Calculations with PBEsol in VASP show at which share of Ga replaced by Al the lattice parameter a of Ga5InN6 (R3) comes to 5.51 Å, within 0.01 Å. We can compute results at 0, 40, 60, 80 and 100 %, and at no other setting.

The first run, at 0 %, gives 5.61 Å. The search started from an extreme setting. That run gave a value that was too high. All remaining settings therefore lie on one side. The next choice was 40 %, which gave 5.57 Å.

The last step went the right way but not far enough. So the next run is at 60 %, further on. It gives 5.55 Å. A straight line through the last two runs reaches the target at about 100 %. The nearest available setting is 100 %. It gives 5.51 Å. This is within the tolerance, and the search ends.